Let's find which strain along [1-100] under uniaxial stress brings the volume per atom of TiMo2Si2C5 (R3m) to 12.05 Å³, within 0.02 Å³. The calculations use PBE in VASP. We can only run the calculation at a fixed set of settings, namely 0, +1.5, +3 and +4.5 %.

So first we try +1.5 %. That gives 12.00 Å³.

The current value is too low. It is known that stretching a crystal usually gives it more volume. Following that, the next setting is +3 %, with a result of 12.08 Å³.

The search stops with no setting found. The two neighbours +1.5 % and +3 % bracket the target, 12.05 Å³, but both results are outside the tolerance. We report +3 % as the closest, at 12.08 Å³, and note that a straight line between the two results reaches the target at about +2.4 %.